The pressure at which CO2 (P4_2/mnm) attains a density of 1.89 g/cm³, within 0.01 g/cm³, is sought through calculations with HSE06+D3 in VASP. Results are available solely for 0, 0.5, 1, 1.5 and 2 GPa.

Initially, at 1.5 GPa, the value is 1.84 g/cm³. It is known that pressure raises the density. As the value obtained so far is too low, 2 GPa is chosen next and yields 1.89 g/cm³. This is within the tolerance of the target, and the search ends.